The question was which biaxial strain in the (0001) plane brings the strain normal to the plane of LaYAl2O6 (R32) to 0.54 %, give or take 0.10 %. I answered it with PBE runs in Quantum ESPRESSO 7.5. We can only run it at -2.4, -1.2, +1.2 and +2.4 %.

I began with a run at +2.4 %. It came out at -1.08 %.

We are too low at this point. It is known that a crystal that is stretched in a plane usually gets thinner across it. That points to -1.2 %, which gives 0.59 %.

This lies within the tolerance of the target. The search took two runs.